This page records a search for the pressure that brings the mean nearest-neighbour distance of CoRuSi2 (P4/mmm) to 2.402 Å (tolerance 0.002 Å), using PBEsol in GPAW. I have 0, 3, 6, 9 and 12 GPa to choose from when setting up runs, and nothing in between.

Starting at 0 GPa, I get 2.439 Å.

The result so far is too high. Since pressure usually brings the atoms closer together, I moved to 3 GPa, which gives 2.430 Å.

The linear estimate from the last two points is about 12.3 GPa. I ran the closest available setting, 12 GPa, and got 2.403 Å.

That is close enough to 2.402 Å, so I ended the search here.